For GaAlN2 (P3m1), the biaxial strain in the (0001) plane is varied until the minimum direct gap comes to 3.59 eV within 0.01 eV, with each run calculated by GLLB-SC in GPAW. As input, the calculations used structures previously relaxed with PBE. Runs are possible only at the following settings: -1, 0, +1 and +2 %.

Starting at 0 %, the calculation gives 3.71 eV. The result lies above the target. To find out which way to move, a second run is made at +2 %, giving 3.59 eV. That is close enough to 3.59 eV, and the search stops after two runs.